Which of 10 crystals that contain lead has a shear modulus of 40.4 GPa, within 1.0 GPa? We calculate the shear modulus for one candidate at a time with MACE-MPA-0 in MACE.

Earlier calculations give the volume per atom of each candidate:

| candidate | structure | volume per atom (Å³) |
|---|---|---|
| Zr2SnPb3O9 | Cm | 14.997 |
| Si2Ge3Pb | C222 | 24.494 |
| Si4Ge3SnPb3C5 | Pm | 18.012 |
| PbSe | rock salt | 30.216 |
| Zr4Hf3Pb | Pmm2 | 23.144 |
| LaPbBi2 | P4/mmm | 31.598 |
| RhPb | P6/mmm | 21.548 |
| MgPbS2 | R-3m | 22.352 |
| Ba3ZrPb2O9 | P-3m1 | 16.087 |
| Ti6GaPb | Pm-3 | 17.369 |

Earlier results for crystals that contain lead link the two properties: a larger volume per atom usually means a lower shear modulus. We use this to choose. Starting with Si4Ge3SnPb3C5, we obtain 27.0 GPa. The value is too low. Next comes Zr2SnPb3O9, whose volume per atom is smaller, at 14.997 Å³. It gives 48.5 GPa. With a straight line through the last two results, we expect the target near a volume per atom of 16.133 Å³. We take Ba3ZrPb2O9 (16.087 Å³) and get 62.7 GPa. The rule of thumb failed for Ba3ZrPb2O9. Its result is further from the target, so volume per atom is not the whole story. The search continues. We need to come down, so we choose Ti6GaPb, whose volume per atom is larger, at 17.369 Å³. This gives 40.5 GPa. The target was 40.4 GPa, and this crystal meets it. We stop after four runs.